Which of 11 crystals that contain oxygen has a density of 9.1 g/cm³, within 0.1 g/cm³? To answer this, the density is calculated for one candidate at a time with MACE-MPA-0 in MACE 0.3.16. Known values of mean atomic mass for the candidates are as follows.

```
candidate   structure  mean atomic mass (u)
Mg2ZnCd3O6       C2/m                  45.6
FePb2BiO6       Fm-3m                  77.5
ZnCu2SnO4       P-3m1                  46.9
SrCaRu2O6       Fm-3m                  42.6
Sr4ScNbO8        C2/m                  44.0
HfTiSiSnO8       Pmmm                  41.8
ZnOsO4           P2/c                  53.3
MgHfAl2O6        Imm2                  35.3
SiGe3O8          Cmmm                  31.2
ZnCd4O5        I4/mmm                  59.5
ScAgO2           R-3m                  46.2
```

Earlier results for crystals that contain oxygen show that those with a higher mean atomic mass mostly have a higher density. This trend, which holds for crystals that contain oxygen, guides the choice of candidates.

For MgHfAl2O6, the first candidate, the density comes out at 6.0 g/cm³.

This is too low, so the next candidate has a higher mean atomic mass: ZnCd4O5, with 59.5 u. It gives 7.6 g/cm³.

The result is below the target, which points to a crystal with a higher mean atomic mass. FePb2BiO6, whose mean atomic mass is 77.5 u, gives 9.1 g/cm³.

The search therefore ends here, after three runs, with this crystal as the answer.